Which of 11 crystals of space group P-42m has a bulk modulus of 98 GPa, within a tolerance of 2 GPa? To answer this, the bulk modulus of individual candidates is calculated in turn with PBE in GPAW. The following table lists the formation energy of the candidates, taken from earlier calculations.

```
candidate  formation energy (eV/atom)
Si2Ge5C                        0.3070
Y4P2Se2S                      −1.2810
In4SbAsP2                     −0.1893
Zn2CdHgS4                     −0.6056
Si6SnC                         0.3087
Al4SbAsP2                     −0.4316
Si6GeSn                        0.0822
In4SbAs2P                     −0.1962
In4Sb2AsP                     −0.1577
Si6SnPb                        0.2083
SiGe5C2                        0.5209
```

Among crystals of space group P-42m, a higher formation energy has generally been found to accompany a higher bulk modulus in earlier results. The selection of candidates is guided accordingly. The first candidate is In4SbAs2P, with a bulk modulus of 48 GPa. Since the result falls short of the target, the next candidate is chosen with a higher formation energy. This is SiGe5C2, with a formation energy of 0.5209 eV/atom, and its calculation yields 97 GPa. With this result, the crystal sought has been found, the target of 98 GPa having been met after two runs.